# Protocol: setting the mean nearest-neighbour distance of CuSbI2Cl2 (P3m1) through the pressure

The question here is which pressure gives CuSbI2Cl2 (P3m1) a mean nearest-neighbour distance of 2.760 Å, to within 0.002 Å. Calculations with PBE+D3(BJ), run in Quantum ESPRESSO, are used to answer it. We can perform runs at 0, 1, 2 and 3 GPa, but at no other settings.

At 0 GPa, the starting point, the calculation gives 2.802 Å. Because pressure usually brings the atoms closer together, a result that is too high tells us which side to search next. The protocol takes 2 GPa and obtains 2.771 Å. A straight line through the last two runs reaches the target at about 2.7 GPa. The nearest available setting is 3 GPa, which gives 2.759 Å. The result lies close enough to the target of 2.760 Å, and the search stops after three runs.